### Matching a required Young's modulus across crystals of three elements

We sought to identify which of 13 crystals of three elements has a Young's modulus of 55 GPa, to within 10 GPa, by calculating the Young's modulus of one candidate at a time with PET-OMAD-S in UPET 0.3.1. For reference, the previously calculated mean nearest-neighbour distance of each candidate is given in the table.

```
candidate          mean nearest-neighbour distance (Å)
CdHgS2 (P3m1)                                   2.5304
BaSrCd10 (P6/mmm)                               3.0221
InAuSn2 (P4mm)                                  3.0542
TaMoN (I-4m2)                                   2.1012
GaIn3As4 (P-43m)                                2.5396
Cs3KBr4 (Pm-3m)                                 3.5366
BaMg2Bi2 (P-3m1)                                3.0700
Zn4Te3O (P-43m)                                 2.2705
MgGeO3 (R-3)                                    1.9023
Be2TeSe (I-42d)                                 2.2852
Sc6GaN7 (R-3m)                                  2.2102
Mg4GeSn (P4/mmm)                                2.8110
ZnAl4Cu (I422)                                  2.5577
```

Earlier data for crystals of three elements suggest that the mean nearest-neighbour distance and the Young's modulus vary in opposite directions: where the mean nearest-neighbour distance is larger, the Young's modulus is mostly lower. The choice of candidates followed this pattern. The first candidate, Zn4Te3O, gave a Young's modulus of 74 GPa. With the result above the target, the search moved to Be2TeSe, whose mean nearest-neighbour distance is larger at 2.2852 Å, and obtained 107 GPa. The result for Be2TeSe moved away from the target, contrary to the rule of thumb, which indicates that the mean nearest-neighbour distance is not the only factor. The search was nevertheless continued. To lower the value, a candidate with a larger mean nearest-neighbour distance was selected. GaIn3As4, with 2.5396 Å, gave 70 GPa. Joining the last two results by a straight line gives a mean nearest-neighbour distance of approximately 2.6427 Å for the target. The candidate nearest to this, ZnAl4Cu (2.5577 Å), returned 94 GPa. The calculation for ZnAl4Cu moved the result in the wrong direction, showing that other factors besides the mean nearest-neighbour distance play a part. The search went on. Since the value was too high, Mg4GeSn was calculated next, its mean nearest-neighbour distance of 2.8110 Å being larger. The result was 70 GPa. A straight line through the last two results places the target at a mean nearest-neighbour distance of about 2.9693 Å. Of the remaining candidates, BaSrCd10 (3.0221 Å) comes closest, and it gave 61 GPa. As the value lies within the tolerance, this is the crystal sought, found after six runs.